This search covers 10 crystals of three elements. The goal is a maximum zone-centre phonon frequency without LO shift of 331.4 cm⁻¹ within 20.0 cm⁻¹, and candidates are calculated one after another using PBEsol in the unnamed code.

The table below lists the volume per atom of each candidate, taken from earlier calculations.

| candidate | structure | volume per atom (Å³) |
|---|---|---|
| InWO4 | Cmmm | 12.03 |
| Al5Ga3N8 | Pm | 10.81 |
| CuAg2Rh | P4/mmm | 14.52 |
| TiAl2Ru | F-43m | 14.16 |
| Nb2PtSi2 | Immm | 15.09 |
| Y2GaN3 | P3m1 | 15.65 |
| Al2BN3 | P6_3mc | 8.99 |
| BaHgSe2 | R-3m | 42.72 |
| Ga5AsP4 | Cm | 20.59 |
| Nb2AlC | P6_3/mmc | 14.32 |

We rely on a trend seen earlier for crystals of three elements: where the volume per atom is larger, the maximum zone-centre phonon frequency without LO shift is mostly lower. This helps decide which candidate comes next. Starting with Nb2PtSi2, we obtain 515.7 cm⁻¹. To bring the value down toward the target, we try a larger volume per atom. Ga5AsP4, at 20.59 Å³, gives 377.9 cm⁻¹. Since the value is too high, the next choice is BaHgSe2, whose volume per atom of 42.72 Å³ is larger. It yields 254.9 cm⁻¹. Result of the search: no match. The values computed so far, read against the search rule, place the required volume per atom between 20.59 Å³ and 42.72 Å³. None of the candidates we have not yet tried lies in that range. The value for Ga5AsP4, 377.9 cm⁻¹, was the closest.